### A worked search through crystals of space group P-3m1 for a given volume per atom

The task is to find which of 11 crystals of space group P-3m1 has a volume per atom of 21.1 Å³, within 0.3 Å³. For this, the volume per atom of one candidate after another is calculated with optB88-vdW, using VASP. The following table lists the mean atomic mass of each candidate, which is already known.

```
candidate,mean atomic mass (u)
Li2ScRhO4,28.22
K3NaTe2O8,37.39
CdPb2SeS2,111.65
HgPt2Te3,162.26
K2PtC2,59.46
KTlBr2,100.82
Cs2PtF6,63.88
HgPb2SeS2,126.35
HfTiS4,59.10
CaAl2Si2,30.04
CaAl2Ge2,47.86
```

The choice of candidates can be guided by earlier results for crystals of space group P-3m1. In those, the volume per atom was mostly larger when the mean atomic mass was higher.

To begin with, the volume per atom of CaAl2Ge2 is calculated. It is 21.7 Å³. This result is too high, so a crystal with a lower mean atomic mass is chosen next: CaAl2Si2, whose mean atomic mass is 30.04 u. It gives 21.1 Å³. The target, 21.1 Å³, is met within the tolerance, so the search ends with this crystal after two runs.